A target formation energy among crystals of space group Pnma that contain sulfur

The task: find one of 10 crystals of space group Pnma that contain sulfur whose formation energy is −0.129 eV/atom, within 0.020 eV/atom. We calculate candidates one by one with PBE+D3(BJ) in VASP.

Here is the mean nearest-neighbour distance of each candidate, as known from earlier calculations.

```
candidate  mean nearest-neighbour distance (Å)
Sb2Se2S                                 2.6345
CuPS2                                   2.1658
As2S3                                   2.3163
YCuS2                                   2.3770
P2S3                                    2.1492
AsSI                                    2.5082
SbSBr                                   2.6560
Sb2SeS2                                 2.5751
CuBiS2                                  2.3621
BiSBr                                   2.7689
```

We draw on earlier results for crystals of space group Pnma that contain sulfur. In these, a larger mean nearest-neighbour distance mostly means a lower formation energy. That steers the choice.

1. We start with As2S3. The result is −0.204 eV/atom.
2. The value falls short. We choose CuPS2, whose mean nearest-neighbour distance of 2.1658 Å is smaller. The calculation yields −0.188 eV/atom.
3. This is too low. So we pick a crystal with a smaller mean nearest-neighbour distance: P2S3, with 2.1492 Å. It gives −0.139 eV/atom.

This crystal meets the target. No further calculation is needed.